**Identifying a crystal with a given maximum gap near the Fermi level among gallium-doped crystals**

We search 11 gallium-doped crystals for one with a maximum gap near the Fermi level of 3.079 eV to within 0.100 eV. Candidates are calculated one after another using PBEsol in VASP 6.6.1. For each candidate, the distance to the site's neighbours from earlier calculations is given in the table below.

```
candidate  crystal structure                                                             defect  mean distance to neighbours (Å)
Sc2AlInN4               Pmm2                                         Ga-doped, cell of 32 atoms                           2.2276
CdSnO3                  Pnma                                         Ga-doped, cell of 40 atoms                           2.4661
MgCd2Te3                Imm2                                         Ga-doped, cell of 30 atoms                           2.7555
Al2PbS4                 Cccm                                         Ga-doped, cell of 28 atoms                           2.2897
CrGeTe3                    –                                  Ga-doped, sheet, cell of 30 atoms                           2.8276
Cs2NiO2               I4/mmm                                         Ga-doped, cell of 25 atoms                           1.6870
CdZnS2                 P-4m2                                         Ga-doped, cell of 32 atoms                           2.3476
C                   I4_1/amd  Ga-doped, −1% biaxial strain in the (001) plane, cell of 32 atoms                           1.7923
In2S3                   P6_1                                         Ga-doped, cell of 30 atoms                           2.4404
Si7Ge                    R3m                                         Ga-doped, cell of 32 atoms                           2.3776
ZnSiO3                   R32                                         Ga-doped, cell of 40 atoms                           1.9897
```

Earlier results for gallium-doped crystals show a tendency for the maximum gap near the Fermi level to be smaller when the distance to the site's neighbours is larger. This is used to guide the selection.

1. The first candidate is Ga-doped In2S3, with a maximum gap near the Fermi level of 1.660 eV.
2. This is too low, so a crystal with a smaller distance to the site's neighbours comes next: Ga-doped ZnSiO3, whose distance to the site's neighbours is 1.9897 Å. It gives 3.070 eV.

With this result, the crystal sought has been found, after two runs in total.